Biaxial strain in the (001) plane needed for a target density of Rb2S (antifluorite)

Which biaxial strain in the (001) plane brings the density of Rb2S (antifluorite) to 2.97 g/cm³, within 0.01 g/cm³? Calculations with PBE+D3(BJ), done in VASP, settle this. Only the settings -1.6, -0.8, 0, +0.8 and +1.6 % can be computed.

First run at +0.8 %. Result: 2.91 g/cm³. Result so far: too low. From physics, stretching a crystal usually lowers its density. The search therefore continues with 0 %, which gives 2.94 g/cm³. A linear estimate from the last two runs gives about −0.80 %. The run is made at −0.8 %, the nearest setting. Result: 2.97 g/cm³. The target 2.97 g/cm³ is met within the tolerance. The search ends here.

The table gives every run in sequence.

```
strain (%)  density (g/cm³)
0.8                    2.91
0                      2.94
−0.8                   2.97
```